**Which of the crystals of three elements meets the elastic constant C13 requirement**

Among 12 crystals of three elements, we look for one whose elastic constant C13 equals 51.1 GPa within 3.0 GPa. LAMMPS calculates the elastic constant C13 at the rigid-ion Morse level for one candidate at a time. Earlier calculations give the mean nearest-neighbour distance of each candidate, as listed below.

| candidate | mean nearest-neighbour distance (Å) |
|---|---|
| SrZn3O4 (R-3m) | 2.17 |
| BaLi2O2 (I4_1/amd) | 2.05 |
| Mg3ZnO4 (R-3m) | 2.11 |
| Cr3FeO6 (R3) | 1.93 |
| Ca4ZnO5 (I4/m) | 2.24 |
| LiAlO2 (P4_12_12) | 1.78 |
| ZnSnO3 (R-3) | 2.01 |
| ZrGeO4 (I4_1/amd) | 1.77 |
| MnSnO3 (R3c) | 2.05 |
| ZrNiO3 (R-3) | 2.07 |
| Ba2SrO3 (P-3m1) | 2.67 |
| Zn2GeO4 (I-42d) | 1.79 |

Earlier results show a trend within crystals of three elements. A larger mean nearest-neighbour distance mostly comes with a lower elastic constant C13, which points to the next candidate. The first calculation, for LiAlO2, returns an elastic constant C13 of 124.8 GPa. The result exceeds the target. We move to a larger mean nearest-neighbour distance and take Ca4ZnO5 (2.24 Å), which yields 52.4 GPa. That result matches the target within the tolerance, and this crystal is the one the search looks for.